This section determines the strain along [001] under uniaxial stress at which the volume per atom of ScNbO4 (P2/c) equals 11.56 Å³ to within 0.01 Å³, using HSE06 calculations in the unnamed plane-wave code. Runs can be performed at -2, -1, 0, +1 and +2 % and at no other settings.

At -2 %, the first calculation yields 11.47 Å³.

The current value is too low. It is known that stretching a crystal usually gives it more volume. The search therefore moves to -1 %, which yields 11.52 Å³.

From a linear estimate based on the last two runs, the target lies at about -0.2 %. The next run is therefore made at 0 %, the nearest available setting, and gives 11.56 Å³.

The result is within the tolerance, so the search is complete after three runs.